We want the pressure at which the mean nearest-neighbour distance of LiZnSb (P6_3mc) reaches 2.7167 Å, within 0.0050 Å, and we find it with PBE+D3 calculations in SIESTA. The settings we can actually compute are 0, 1.5, 3 and 6 GPa, and that is the full list.

Our first try is at 0 GPa, and it comes out at 2.7537 Å. Right now we are too high. Here the physics helps: pressure usually brings the atoms closer together. That points us to 1.5 GPa, which gives 2.7264 Å. That step goes the right way but not far enough, so we push on to 3 GPa, which gives 2.7027 Å. The target of 2.7167 Å falls between the results for 1.5 GPa and 3 GPa, two neighbouring settings, but neither result lands within the tolerance. The closer one is 1.5 GPa, at 2.7264 Å. If we draw a straight line between the two results, it reaches 2.7167 Å at about 2.1 GPa.